Identification of a crystal with a given band gap among crystals of space group P3m1 that contain selenium

Among 11 crystals of space group P3m1 that contain selenium, we seek a crystal whose band gap equals 1.18 eV to within 0.10 eV. Candidates are calculated one after the other with MS2, using VASP. Structural relaxation preceded the calculations and was carried out with PBE.

For all candidates the mean atomic mass is available in advance. It is listed below.

| candidate | mean atomic mass (u) |
|---|---|
| Hg5PbTe5Se | 160.59 |
| Cd2SeS | 83.96 |
| Mg2Mn4SeS5 | 42.30 |
| MgZn5Cd2Se8 | 75.49 |
| Cd5PbTe5Se | 123.85 |
| Mg2Zn4SeS5 | 45.78 |
| HgCdSe2 | 117.74 |
| Mg2SeS | 39.91 |
| Hg2SeS | 128.05 |
| Mg3Se2S | 43.82 |
| Mg2Pb4SeS5 | 93.06 |

For crystals of space group P3m1 that contain selenium, previous calculations indicate that the band gap is mostly smaller where the mean atomic mass is higher. The candidates are selected on this basis. The first candidate is Mg2Zn4SeS5, whose band gap comes out as 2.23 eV. This is too high, so a crystal with a higher mean atomic mass is taken next: MgZn5Cd2Se8, with a mean atomic mass of 75.49 u. It gives 1.25 eV. The crystal sought has thereby been found, after two runs in total.